This search determines the biaxial strain in the (001) plane that brings the strain normal to the plane of CaTiO3 (I4/mcm) to −0.71 %, within 0.10 %. Calculations use SevenNet-l3i5 and are performed in SevenNet 0.13.0. Runs are available only at the following settings: -2.4, -1.2, +1.2 and +2.4 %.

The initial calculation at −2.4 % yields 1.54 %. The current result is too high. It is known that a crystal that is stretched in a plane usually gets thinner across it. Accordingly, −1.2 % is chosen next. Result: 0.77 %. A straight line through the two most recent results crosses the target at approximately +1.1 %. Calculated at +1.2 %: −0.73 %. The search is terminated: the tolerance is satisfied after three runs.